Finding the biaxial strain in the (001) plane at which Ge2SiN4 (I-42d) reaches a target volume per atom

At what biaxial strain in the (001) plane does Ge2SiN4 (I-42d) reach a volume per atom of 10.596 Å³, within 0.020 Å³? Calculations with PBEsol in VASP 6.6.1 can answer that, as follows. Runs can be set up at -2, -1, 0, +1 and +2 %, but not at any setting other than these.

A first run at 0 % comes out at 10.700 Å³. The value so far is too high. Since stretching a crystal usually gives it more volume, the next setting to try is -2 %, which gives 10.511 Å³. A straight line through the last two runs reaches the target at about -1.1 %. The nearest available setting is -1 %, which gives 10.606 Å³. That counts as a match for the target, and the search is finished after three runs.